The biaxial strain in the (0001) plane at which MgZnO2 (R-3m) reaches a desired band gap

We look for the biaxial strain in the (0001) plane that brings the band gap of MgZnO2 (R-3m) to 2.334 eV, within 0.010 eV, using PBE calculations in SIESTA 5.4.2. Only the settings -2, -1, 0, +1 and +2 % are available for calculation.

We start at 0 % and obtain 2.478 eV. That is too high, and one run does not show which way to go, so we try -2 %. It gives 2.608 eV.

A straight line through the last two runs reaches the target at about +2.2 %. The nearest available setting is +2 %, and it gives 2.331 eV. That is within the tolerance, so the search stops here.